Determination of the pressure at which ZnSnO3 (R32) attains a target band gap

To locate the pressure giving a band gap of 1.184 eV (within 0.010 eV) for ZnSnO3 (R32), a series of PBEsol calculations was run in CP2K 2026.2. The grid of settings comprised 0, 2.5, 5 and 7.5 GPa only.

The search began at 2.5 GPa, where the value was 1.098 eV. The result fell short of the target. With only one point available, the direction of change was unknown, and a further run at 5 GPa gave 1.157 eV. Since the previous step was in the correct direction but too small, a run at 7.5 GPa, further along, was carried out. It yielded 1.212 eV. No available setting reproduced the target of 1.184 eV within the tolerance. It lay between the results for the neighbouring settings 5 GPa and 7.5 GPa. The better of these was 5 GPa, with 1.157 eV, and a straight line through both results crossed the target at approximately 6.2 GPa.

The following table summarizes every run carried out for this section, in chronological order.

| pressure (GPa) | band gap (eV) |
|---|---|
| 2.5 | 1.098 |
| 5 | 1.157 |
| 7.5 | 1.212 |